**LaP (rock salt): solving for the biaxial strain in the (001) plane at a wanted density**

Calculations with PBEsol in VASP 6.6.1 were used to find the biaxial strain in the (001) plane at which the density of LaP (rock salt) is 5.0 g/cm³, within 0.1 g/cm³. There are no runs outside -3, -1.5, 0, +1.5 and +3 %, so intermediate settings cannot be checked.

A first run at 0 % yields 5.3 g/cm³.

The last value is too high, and stretching a crystal usually lowers its density. The next setting is therefore +1.5 %, with a result of 5.2 g/cm³.

The last two runs, joined by a straight line, reach the target at roughly +4.5 %. At +3 %, the nearest possible setting, the result is 5.0 g/cm³.

That is close enough to 5.0 g/cm³ to be within the tolerance, so no further runs are needed.

For reference, here are the runs in the sequence they were done.

```
strain (%)  density (g/cm³)
0                       5.3
1.5                     5.2
3                       5.0
```